We want a crystal with a density of 7.6 g/cm³, give or take 0.1 g/cm³, from a set of 8 crystals that contain indium. Each candidate gets its own SevenNet-0 calculation in SevenNet 0.13.0.

The candidates and their known mean atomic mass are as follows.

| candidate | mean atomic mass (u) |
|---|---|
| InAlN2 (Pmc2_1) | 42.5 |
| In2Co3 (P-3m1) | 81.3 |
| YIn3O6 (Pm) | 52.9 |
| Ti3InO6 (R3) | 35.4 |
| YAl2InN4 (P-42m) | 39.2 |
| In6Pt (P4/mmm) | 126.3 |
| In3TlN4 (P3m1) | 75.6 |
| InAsOF5 (C2/m) | 37.6 |

For crystals that contain indium, the mean atomic mass and the density have mostly risen together in earlier results. So we pick candidates with that in mind.

We start with InAlN2 and get 5.4 g/cm³.

That is too low, so next is a crystal with a higher mean atomic mass. This is In2Co3, at 81.3 u, and it gives 8.5 g/cm³.

The linear estimate is a mean atomic mass of about 70.0 u. In3TlN4, whose mean atomic mass is 75.6 u, comes nearest and gives 7.6 g/cm³.

This is the one. No further candidates are needed.